What pressure brings the lattice parameter c of CaZrAl2O6 (R32) to 12.44 Å, within 0.01 Å? This was settled by calculations with PBEsol, using VASP. The answer has to be looked for among 0, 1.5, 3 and 4.5 GPa, since runs are possible at these settings only.

At 0 GPa, the first run gave 12.52 Å.

So far the value is too high. The next setting, 3 GPa, was picked on the side indicated by the fact that pressure usually shortens the lattice parameters, and it gave 12.44 Å.

The target of 12.44 Å is met within the tolerance, so no further runs were needed.